Selecting from crystals with the wurtzite structure by bulk modulus

We calculate the bulk modulus of 8 crystals with the wurtzite structure one after another, with r2SCAN+rVV10 in VASP, until one lands within 5 GPa of 48 GPa. Earlier calculations give the mean nearest-neighbour distance of each candidate:

```
candidate,mean nearest-neighbour distance (Å)
WN,2.00
HgSe,2.67
InAs,2.63
InP,2.55
InSb,2.82
BP,1.95
CdSe,2.65
InN,2.16
```

Earlier results for crystals with the wurtzite structure show a trend: as the mean nearest-neighbour distance grows, the bulk modulus mostly falls. This trend steers the choice of the next candidate.

We start with CdSe. Its bulk modulus comes out as 54 GPa.

That is too high, so the next candidate has a larger mean nearest-neighbour distance: HgSe, at 2.67 Å. It gives 52 GPa.

This is the crystal sought. The search takes two runs in all.